The task is to find the biaxial strain in the (010) plane that brings the band gap of Zr2HfTiO8 (C222) to 3.20 eV, within 0.03 eV. Each run is a PBEsol calculation in VASP. Only the settings -3, -1.5, 0, +1.5 and +3 % are open to us.

The search starts at 0 %, which gives 2.99 eV. Too low so far. We cannot yet tell which way to move. The second run, at +3 %, yields 2.67 eV. Draw a straight line through the last two results. It meets the target near −2.0 %. We run the nearest setting, −1.5 %, and get 3.18 eV. The result is close enough to 3.20 eV. The search is complete after three runs.